# Screening crystals of two elements by density

Among 13 crystals of two elements, the target is a density of 4.81 g/cm³ to within 0.30 g/cm³. Calculations use PBE in VASP and treat one candidate at a time.

Already available is the mean atomic mass of every candidate, as shown below.

| candidate | mean atomic mass (u) |
|---|---|
| VSi (R-3m) | 39.5 |
| Ni2Cu (P-62m) | 60.3 |
| Y4N (Pm-3m) | 73.9 |
| Si2Sn3 (P6/mmm) | 82.5 |
| MgPt (P2_13) | 109.7 |
| Ta5F2 (P-3m1) | 134.7 |
| TaAs (P4/mmm) | 127.9 |
| CsI (R3m) | 129.9 |
| GaIr3 (Cmmm) | 161.6 |
| Mo3Bi (Cu3Au type) | 124.2 |
| Hf3As4 (P-43m) | 119.3 |
| Be2Se3 (P6mm) | 51.0 |
| Ga2F (P6_3mc) | 52.8 |

Within crystals of two elements, earlier results link a higher mean atomic mass to a higher density in most cases. Candidates are chosen with this in mind.

The search begins with TaAs, which gives 10.36 g/cm³. Since the value is above the target, the next candidate has a lower mean atomic mass: Y4N at 73.9 u, giving 4.97 g/cm³. This crystal fits the requirement within the tolerance, which completes the search after two runs.